## The in-plane stress of SnO (P4/nmm) as a function of biaxial strain in the (001) plane

At what biaxial strain in the (001) plane is the in-plane stress of SnO (P4/nmm) equal to 1.31 GPa, within 0.30 GPa? We settle this with rVV10 calculations in the unnamed code. Calculations can be done at -2, -1, +1 and +2 % and at no other settings.

Our first calculation is at +2 %, and it gives 2.85 GPa. So far the result is too high. We know that more stretching needs more tensile stress. That points us to −1 %, and this run gives −1.59 GPa. A linear estimate from the last two points puts the target near +1.0 %, so we run at +1 %, the closest setting, and get 1.48 GPa. That meets the target, so we stop after three runs.